## Finding a crystal with the wanted mean nearest-neighbour distance among crystals that contain copper

The target was a mean nearest-neighbour distance of 1.899 Å, within 0.006 Å, and the candidates were 8 crystals that contain copper. I calculated them one at a time with optB86b-vdW+U in VASP 6.6.1.

For every candidate the mean atomic mass was already available, as listed below.

```
candidate  structure  mean atomic mass (u)
Cu6SiO8        F-43m                    36
AlCuO2      P6_3/mmc                    31
CuScO2      P6_3/mmc                    35
GaCuO2      P6_3/mmc                    41
InCuO2      P6_3/mmc                    53
CuSnO2          P4mm                    54
AlCuTe2        I-42d                    86
GaCuO2          P4mm                    41
```

I relied on a trend seen in earlier results for crystals that contain copper: a higher mean atomic mass mostly came with a larger mean nearest-neighbour distance.

1. First I calculated GaCuO2 (P4mm). Its mean nearest-neighbour distance was 1.986 Å.
2. That was too high, so I took a crystal with a lower mean atomic mass next: CuScO2, with a mean atomic mass of 35 u. It gave 1.901 Å.

Since that was close enough to 1.899 Å, this crystal was the one sought.